# Finding the thickness of a film with (110) faces that gives Nb5CN4 (I4/m) a target mean nearest-neighbour distance

The target is a mean nearest-neighbour distance of 2.0871 Å (within 0.0020 Å) for Nb5CN4 (I4/m). Calculations with SevenNet-0 in SevenNet locate the required thickness of a film with (110) faces. We considered exclusively the values 4.9, 9.9, 14.8 and 19.7 Å.

We start at 14.8 Å and obtain 2.1275 Å. The value exceeds the target. Since a single run gives no direction, we try 9.9 Å next, obtaining 2.1218 Å. Since the previous step did not go far enough, 4.9 Å is tried and returns 2.0866 Å. This value is within the tolerance, and the search stops here after three runs.